Matching a given formation energy among crystals that contain yttrium

This section searches 11 crystals that contain yttrium for one whose formation energy is -2.316 eV/atom, within 0.060 eV/atom. Each candidate is calculated separately with PET-MAD-S 1.6 in UPET.

Known values of the mean atomic mass for all candidates are given in the table.

```
candidate     structure  mean atomic mass (u)
LuYAuOs           F-43m                   163
YPdGe      half-Heusler                    89
YGe                Cmcm                    81
LaYCuS4            I4mm                    60
YAlGa2N4            R3m                    39
Na3YCl6             R-3                    37
YSc2GaN4             Cm                    38
Na2YAuBr6         Fm-3m                    81
Sr2YTaF12          C222                    42
YP          zinc blende                    60
LaYPt4Sn4          P4mm                   148
```

Earlier results for crystals that contain yttrium show that a higher mean atomic mass mostly goes with a higher formation energy. This tendency guided the choice of candidates.

YP is calculated first and gives -1.337 eV/atom. The result lies above the target, so Na3YCl6, whose mean atomic mass is lower at 37 u, is calculated next. It yields -2.321 eV/atom. As the result lies within the tolerance, the search ended with this crystal.